**Setting the density of MgO (rock salt) by varying the strain along [111] under uniaxial stress**

We ask at which strain along [111] under uniaxial stress the density of MgO (rock salt) reaches 3.414 g/cm³, within 0.007 g/cm³. We answer this with PBE calculations in VASP 6.6.1. Calculations are available only at -3, -1.5, 0, +1.5 and +3 %.

The initial setting is 0 %. It yields 3.495 g/cm³. The current result is too high. It is known that stretching a crystal usually lowers its density. This points to +1.5 %, which yields 3.457 g/cm³. A linear estimate from the last two runs points to about +3.2 %. We run the closest available setting, +3 %. This yields 3.418 g/cm³. The target, 3.414 g/cm³, is thus met within the tolerance. In total the search took three runs.